At which biaxial strain in the (001) plane does the band gap of TiSiO4 (C2) reach 5.47 eV, within 0.01 eV? Calculations with HSE06+D3(BJ)-ATM in the unnamed plane-wave code answer this. Prior to these runs, each structure was relaxed with PBEsol. Runs are available only at -1, 0, +1 and +2 %.

At 0 %, the starting value is 5.66 eV. That is too high, and one run does not show which way to go, so a second run follows at +1 %. It gives 5.59 eV.

A straight line through the last two runs reaches the target near +2.7 %. The nearest available setting, +2 %, gives 5.47 eV. That matches 5.47 eV within tolerance, so the search stops here, after three runs.